Calculations with PBE in CP2K are used to locate the strain along [0001] under uniaxial stress at which CoPtO2 (R-3m) has a volume per atom of 10.61 Å³, within 0.01 Å³. Calculations are available only at 0, +0.75, +1.5 and +2.25 %.

Beginning at 0 %, the calculation returns 10.57 Å³. So far the value is too low. It is known that stretching a crystal usually gives it more volume. The next run accordingly used +1.5 % and obtained 10.64 Å³.

A straight line through the last two runs reaches the target at about +0.86 %. The nearest available setting is +0.75 %, which gives 10.61 Å³. The value falls within the tolerance, which ends the search after three runs.

The following table summarises every run discussed above, listed in the order of execution.

\begin{tabular}{lr}
\hline
strain (\%) & volume per atom (Å³) \\
\hline
0 & 10.57 \\
1.5 & 10.64 \\
0.75 & 10.61 \\
\hline
\end{tabular}